Band gap screening of crystals that contain fluorine against a target value

The aim is to find which of 9 crystals that contain fluorine has a band gap of 1.301 eV, to within 0.200 eV. The band gap is calculated for one candidate at a time with LAK in VASP. Note on method: the structures were relaxed with PBE+D3(BJ) ahead of, and independently of, the calculations reported here.

The search is guided by the mean atomic mass, which is already known for all candidates:

```
candidate,structure,mean atomic mass (u)
Ba2SnPbF8,P4mm,62.71
TiBr2F2,Cmmm,49.13
MoAsF,R3m,63.29
MoSbF,P-6m2,78.90
CuSbBr2F2,P4mm,63.85
MoAsF,P-6m2,63.29
CuSbCl2F2,P4mm,49.03
ZrHfF8,P2,42.17
PIF4,P4/nmm,38.98
```

Among crystals that contain fluorine, a higher mean atomic mass has mostly gone with a smaller band gap in earlier results. This trend is used to choose which candidate to try.

The search starts with CuSbBr2F2, which gives 0.000 eV.

This is too low, so a crystal with a lower mean atomic mass comes next: Ba2SnPbF8, whose mean atomic mass is 62.71 u. It gives 3.806 eV.

This is too high, so a crystal with a higher mean atomic mass comes next: MoAsF (R3m), whose mean atomic mass is 63.29 u. It gives 1.417 eV.

The result is within tolerance of the target, which identifies this as the crystal sought.